# Searching crystals that contain tantalum for a wanted formation energy

Which of 14 crystals that contain tantalum has a formation energy of -0.959 eV/atom, within 0.100 eV/atom? I calculated the formation energy for one candidate at a time, using r2SCAN in VASP 6.6.1. The candidates and their known mean atomic masses are as follows.

\begin{tabular}{lr}
\hline
candidate & mean atomic mass (u) \\
\hline
LuTaZnPt (P4mm) & 154.09 \\
Hf2Ta2NbC5 (Imm2) & 87.18 \\
TaNb2AlCN3 (Pmm2) & 55.97 \\
TaNbO4 (Cmmm) & 56.31 \\
Y2TaNbO8 (Immm) & 48.30 \\
ScTa (P-3m1) & 112.95 \\
HfTaN2 (P3m1) & 96.86 \\
TaNb3Se8 (P2/m) & 90.95 \\
Ta3Mo4 (C2/m) & 132.38 \\
Ti2TaVSi8 (C222) & 46.03 \\
Ta2CuO6 (P4\_2/mnm) & 57.94 \\
TaSn2BiO6 (Amm2) & 72.33 \\
TaVW2O8 (Cmm2) & 60.63 \\
TaI4 (P4/mcc) & 137.71 \\
\hline
\end{tabular}

Earlier results for crystals that contain tantalum show that those with a higher mean atomic mass mostly have a higher formation energy. I used this to choose the candidates.

First candidate: LuTaZnPt, giving -0.449 eV/atom. That is too high, so the next candidate has a lower mean atomic mass: TaI4, at 137.71 u. It gives -0.550 eV/atom. The last two results give a linear estimate of about 71.38 u for the mean atomic mass. Among the remaining candidates, TaSn2BiO6 is nearest at 72.33 u. It gives -1.817 eV/atom. A straight line through the last two results puts the target at a mean atomic mass of about 116.60 u. Of those left, ScTa comes nearest (112.95 u), and it gives 0.226 eV/atom. The linear estimate from the last two results is a mean atomic mass of about 89.39 u. The closest remaining candidate is TaNb3Se8, at 90.95 u, giving -0.786 eV/atom. A linear estimate through the last two results puts the mean atomic mass at about 87.19 u. The nearest remaining crystal, Hf2Ta2NbC5 at 87.18 u, gives -0.925 eV/atom. This is the crystal I was looking for, so the search ends here.